Search over share of Ga replaced by Al for a set mean nearest-neighbour distance of GaCo (CsCl type)

The question is which share of Ga replaced by Al brings the mean nearest-neighbour distance of GaCo (CsCl type) to 2.482 Å, within 0.001 Å. Calculations with PET-OMat-S in UPET answer it. The set of possible settings is limited to 0, 25, 50, 75 and 100 %.

Starting at 25 % yields 2.489 Å. The value is too high, and one run gives no direction. So the next run is at 0 %. It gives 2.497 Å. Fitting a straight line to the last two points puts the target at about 47 %. The run at 50 %, the nearest option, gives 2.482 Å. This meets the target of 2.482 Å within the tolerance. The search stops after three runs.